At which pressure does the mean nearest-neighbour distance of Bi2Te3 (R-3m) come to 3.1330 Å, within 0.0020 Å? This is determined with r2SCAN in VASP. Calculations are available for 0, 1, 2 and 3 GPa only.

Starting at 0 GPa, a value of 3.1447 Å is obtained.

It is known that pressure usually brings the atoms closer together. As the current value is too high, 2 GPa is run next and gives 3.1230 Å.

The target is estimated at about 1.1 GPa by a straight line through the last two points. A run at 1 GPa, the nearest available setting, gives 3.1340 Å.

This result lies within the tolerance, so no further runs are made.

The runs are summarised in the following table, in the order in which they were carried out.

```json
[
  {"pressure (GPa)": 0, "mean nearest-neighbour distance (Å)": 3.1447},
  {"pressure (GPa)": 2, "mean nearest-neighbour distance (Å)": 3.1230},
  {"pressure (GPa)": 1, "mean nearest-neighbour distance (Å)": 3.1340}
]
```